## Screening crystals of space group Amm2 by Fermi velocity

The task is to find which of 15 crystals of space group Amm2 has a Fermi velocity of 3.333 ×10⁵ m/s, to within 0.100 ×10⁵ m/s. We work through the candidates one by one. The calculations use PBEsol in GPAW 26.7.0.

For each candidate, the volume per atom is already known from earlier calculations. The table shows these values.

```
candidate  volume per atom (Å³)
TaMnC2                    9.244
Ca2GaSn                  27.612
MnCrC2                    7.689
Ca2AgGe                  24.836
BaCdPb2                  35.108
VMnC2                     7.929
CuPt                     14.180
NbMnC2                    9.158
ScPt2W                   16.201
BaCdSn2                  32.857
CdHgTeSe                 26.357
Ca2SnSb                  28.849
ZrTiCu2                  15.562
ScTaPt2                  16.843
FePdB2                    9.039
```

For crystals of space group Amm2, earlier results show that the volume per atom and the Fermi velocity mostly rise together. So a larger volume per atom points to a higher Fermi velocity. I chose candidates with this in mind. We start with ZrTiCu2. The result is 1.919 ×10⁵ m/s. This is too low. So we pick a crystal with a larger volume per atom: Ca2AgGe, with 24.836 Å³. It gives 3.823 ×10⁵ m/s. This is too high. So we pick a crystal with a smaller volume per atom: ScTaPt2, with 16.843 Å³. It gives 3.236 ×10⁵ m/s. This is within the tolerance. So this crystal is the one, found after three runs.